### Finding the right biaxial strain in the (10-10) plane for a target mean nearest-neighbour distance of MgZn5O6 (P3m1)

We want to find the biaxial strain in the (10-10) plane at which MgZn5O6 (P3m1) has a mean nearest-neighbour distance of 1.9700 Å, to within 0.0010 Å. The calculations use rigid-ion Morse in LAMMPS. Only the settings -3, -1.5, 0, +1.5 and +3 % can actually be computed here.

At 0 %, the first result is 1.9650 Å. So far the result is too low. We know that stretching a crystal usually moves its atoms apart. That points us to +1.5 %, and this run gives 1.9705 Å. This lands close enough to 1.9700 Å, and we stop.